For MgO (rock salt), the aim is a density of 8.08 g/cm³ within 0.20 g/cm³. The share of Mg replaced by Cd is varied, and each setting is calculated with revTPSS in VASP 6.6.1. The calculations are restricted to the following settings: 0, 25, 50, 75 and 100 %.

At 50 %, the starting point, the result is 5.95 g/cm³. That result is too low. To see which direction raises it, a second run is made at 100 %, giving 8.06 g/cm³. This is within the tolerance of the target, so the search ends here.